Calculations at the PBEsol level in VASP 6.6.1 were used to locate the pressure at which CaCd2P2 (P-3m1) attains a minimum direct gap of 1.150 eV, to within 0.010 eV. Runs can be carried out only at 0, 1.5, 3 and 6 GPa, with no intermediate settings.

The search starts at 0 GPa with a result of 0.889 eV.

With the first run placed at one end of the range of settings and its result too low, all remaining candidates lie on a single side. Among them, 3 GPa comes next, and it gives 1.028 eV.

According to a linear estimate from the last two runs, the target is reached at about 5.6 GPa. At 6 GPa, the closest available setting, we find 1.143 eV.

This agrees with the target of 1.150 eV within the tolerance, and the search therefore ends here.